For Sr3ZrHfTiO9 (Amm2), the mean nearest-neighbour distance is to reach 2.102 Å, within 0.003 Å. The pressure needed for this is found with PET-OMAD-S calculations in UPET 0.3.1. The calculations cover only the settings 0, 5, 10 and 20 GPa.

A first run is made at 0 GPa. The result is 2.118 Å. The next run uses 5 GPa and gives 2.100 Å. This choice follows from the last result, which was too high, and from the fact that pressure usually brings the atoms closer together. That is within the tolerance, so no further run is needed. Between the runs, an interpolation gives 4.44 GPa as the setting for exactly 2.102 Å.